We want the pressure at which BeSe (zinc blende) has a lattice parameter a of 5.04 Å, give or take 0.01 Å. To find it we run GFN1-xTB calculations with tblite. We're limited here, because the only settings available for a run are 0, 3, 6 and 12 GPa.

We start at 0 GPa, which gives 5.14 Å. The value so far is too high, and since pressure usually shortens the lattice parameters, the next setting to try is 3 GPa, which gives 5.09 Å. A straight line through the last two runs reaches the target at about 6.0 GPa. The nearest setting we can use is 6 GPa, and it gives 5.04 Å. That result is within the tolerance, and the search ends.